**Screening crystals of three elements by their minimum direct gap**

Our goal is a minimum direct gap of 1.581 eV, within 0.090 eV, and the candidates are 12 crystals of three elements. Each is calculated separately with SCAN using VASP. Before these calculations, the crystal structures had been relaxed with a different method, namely r2SCAN. Each candidate's mean atomic mass, known beforehand, appears in the table that follows.

| candidate | structure | mean atomic mass (u) |
|---|---|---|
| MgZn2O3 | I4/mmm | 33.8 |
| NaLiO2 | P6_3/mmc | 15.5 |
| Cs5NaSe3 | P-62m | 102.7 |
| Y4P2Te3 | P-43m | 88.9 |
| Sr2ZrO4 | I4/mmm | 47.2 |
| Hf2N2O | P2_1/m | 80.2 |
| Si3SnO8 | P2/m | 27.6 |
| Hf3SnO8 | Cmmm | 65.2 |
| TiGeO4 | P2_1/c | 30.7 |
| GaAlAs2 | Pmn2_1 | 61.6 |
| ZrTiO4 | P2_1/m | 33.8 |
| TaSN | C2/m | 75.7 |

For crystals of three elements, earlier results suggest that the mean atomic mass and the minimum direct gap tend to move in opposite directions: a higher mean atomic mass mostly comes with a smaller minimum direct gap. This guides the choice of candidates.

Taking Si3SnO8 first, we obtain 3.828 eV.

Because the last value is too high, the next candidate should have a higher mean atomic mass. Hf2N2O, at 80.2 u, is chosen and yields 2.209 eV.

The linear estimate based on the two most recent results is a mean atomic mass of about 100.6 u. Cs5NaSe3 comes closest among the remaining crystals, at 102.7 u, and gives 1.526 eV.

Because this result meets the target of 1.581 eV within the tolerance, this crystal is the one the search was after.